# A crystal with the wanted mean nearest-neighbour distance among crystals of space group P4mm

We looked for a crystal with a mean nearest-neighbour distance of 2.10 Å, give or take 0.02 Å, among 9 crystals of space group P4mm. Candidates were calculated one by one with PBEsol in the unnamed plane-wave code.

The candidates and their known values of mean atomic mass are listed below.

```
candidate,mean atomic mass (u)
SrTiO3,36.70
TiTaV2Ge2,79.33
TiAlCoIr,81.50
Nb2V2SiGe,64.74
GeSnO2,55.83
Al3CuPtRh,73.75
Al3NiCuRu,50.71
Zn2Ni2SbAs,74.14
La2SnPbO2,105.95
```

Since earlier results for crystals of space group P4mm show a higher mean atomic mass mostly going with a larger mean nearest-neighbour distance, the search follows that pattern when choosing candidates.

The first candidate is La2SnPbO2, with a mean nearest-neighbour distance of 2.62 Å. Since that is too high, we pick GeSnO2, whose mean atomic mass is lower at 55.83 u. Its result is 2.11 Å. That matches the target of 2.10 Å, so the search ends here.